This search looks among 13 crystals that contain indium for one whose minimum direct gap is 0.67 eV within 0.07 eV, calculating candidates one by one with MS2 in GPAW 26.7.0. Before these calculations, the structures had been relaxed with PBE. The candidates and their known mean atomic mass are listed below.

```
candidate           mean atomic mass (u)
ScInCu2O4 (P-3m1)                     44
Al3InAs2P2 (Pmm2)                     51
Al3InSbAs2P (Amm2)                    62
NaInO2 (R-3m)                         42
CuInS2 (R3m)                          61
AlIn3SbP3 (Pmm2)                      73
AlInCu2O4 (P-3m1)                     42
Ga2InAs2P (Imm2)                      73
GaIn2BN4 (Pm)                         46
AlGaInP3 (Imm2)                       51
Y2GaInO6 (P-6m2)                      46
InCu7O4 (C2/m)                        52
GaInCu2O4 (P-3m1)                     47
```

Since earlier results for crystals that contain indium show a higher mean atomic mass mostly accompanying a smaller minimum direct gap, the search among them relied on this tendency. The first candidate is GaInCu2O4, whose minimum direct gap comes out as 1.20 eV. Since the result lies above the target, we turn to a crystal with a higher mean atomic mass, namely InCu7O4 (52 u), which yields 0.64 eV. Since this result lies within the tolerance, the crystal is the one sought, and no further candidates were needed.